### The volume per atom as a search criterion across crystals of space group R3m that contain chlorine

The goal is a volume per atom of 30.3 Å³, within 0.3 Å³. We test 8 crystals of space group R3m that contain chlorine one by one, using optB88-vdW in CP2K. The table lists the mean atomic mass of each candidate, which is already known.

```
candidate,mean atomic mass (u)
BaSnPCl,80.62
AlInAsCl,63.04
GaInAsCl,73.73
ScCuAsCl,54.72
NbSbN2Cl2,52.26
LiAgCl2,46.43
ScInAsCl,67.54
NaLiBrCl,36.32
```

In earlier results for crystals of space group R3m that contain chlorine, a larger volume per atom mostly comes with a higher mean atomic mass. Candidates are chosen with this in mind. For LiAgCl2, the first candidate, the volume per atom is 23.8 Å³. Since this is too low, a crystal with a higher mean atomic mass is taken next: AlInAsCl, with a mean atomic mass of 63.04 u, which gives 29.6 Å³. A linear estimate from the last two results points to a mean atomic mass near 65.04 u. The closest remaining candidate is ScInAsCl (67.54 u). Its result is 30.1 Å³. It meets the target within the tolerance. The search ends after three runs.